So here's the problem: of 11 crystals that contain zinc, which one has a formation energy of −0.409 eV/atom, to within 0.060 eV/atom? We'll compute the formation energy one candidate at a time, with PBEsol in VASP.

We start with the mean atomic mass, which is known for all of them.

| candidate | structure | mean atomic mass (u) |
|---|---|---|
| ZnCd3Se2S2 | Cmm2 | 78 |
| Li4Zn3GaAg8 | Pm-3m | 72 |
| Zn3AgSbO6 | R-3c | 47 |
| MgZnAgSb | F-43m | 80 |
| MgZnHg2Se4 | Pmm2 | 101 |
| Zn3CdSe4 | P-4m2 | 78 |
| MgZn2CdO4 | Cm | 41 |
| Mg3Zn5Se8 | Pm | 64 |
| Mg2Zn2SiSnO8 | Imm2 | 32 |
| MgZn2CuO4 | P3m1 | 35 |
| MgZn4HgO6 | Cm | 49 |

The choice is guided by earlier results for crystals that contain zinc, in which a higher mean atomic mass mostly came with a higher formation energy.

Let's begin with MgZn4HgO6. Its formation energy is −1.448 eV/atom.

We're under the target, so the next candidate should have a higher mean atomic mass. MgZnAgSb has 80 u, and it comes out at 0.035 eV/atom.

Fitting a straight line through the last two results gives a mean atomic mass near 71 u. We pick Li4Zn3GaAg8, at 72 u, the nearest one left, and get −0.199 eV/atom.

If we draw a straight line through the last two points, the target sits at a mean atomic mass near 65 u. The closest remaining candidate is Mg3Zn5Se8, at 64 u, which gives −0.859 eV/atom.

Think of it as an interval on the number line, from 64 u to 72 u. That's where the mean atomic mass ought to be, given the results and the rule behind the search. Every untried candidate lies outside it. The nearest point we actually reached is Li4Zn3GaAg8, at −0.199 eV/atom, so the search ends there.